For Hf2SiC (R-3m), the pressure that gives a density of 10.55 g/cm³, within 0.03 g/cm³, is sought with optB88-vdW calculations in CP2K 2026.2. Runs can be made at 0, 2, 4 and 8 GPa and at no other settings.

A first calculation at 8 GPa yields 11.04 g/cm³. So far the result is too high, and pressure raises the density. The search therefore moves to 4 GPa: 10.79 g/cm³. A straight line through the last two runs reaches the target at about 0.2 GPa. The nearest available setting, 0 GPa, gives 10.54 g/cm³. That is close enough to 10.55 g/cm³, within tolerance, so no further run is made.